The aim is to find the biaxial strain in the (001) plane for which TaAlCoRu (P4mm) has a minimum optical phonon frequency of 138.91 cm⁻¹, with a tolerance of 0.50 cm⁻¹. Each run is a calculation with PET-OMAD-S in UPET. Results can be looked up for the settings -0.75, 0, +0.75 and +1.5 %, but not for any intermediate setting.

Starting at 0 %, we obtain 147.26 cm⁻¹. This value is too high. With only one run we cannot tell in which direction to move, so we try +1.5 % next and get 139.25 cm⁻¹. This meets the target within the tolerance. In total the search took two runs.